Tuning the volume per atom of Li2CO3 (C2/c) by biaxial strain in the (100) plane

At which biaxial strain in the (100) plane does the volume per atom of Li2CO3 (C2/c) equal 9.921 Å³, within 0.020 Å³? PET-OMat-S calculations in UPET are used to answer this. Runs are available at -2.25, -1.5, -0.75 and 0 % and at no intermediate or further settings.

A first run at 0 % results in 10.128 Å³.

It is known that stretching a crystal usually gives it more volume. With the current value too high, this points to -0.75 % as the next setting. The run gave 10.018 Å³.

A straight line through the last two runs reaches the target at about -1.41 %. The nearest available setting is -1.5 %, which gives 9.914 Å³.

The result is within the tolerance, which ends the search. In total, three runs were needed.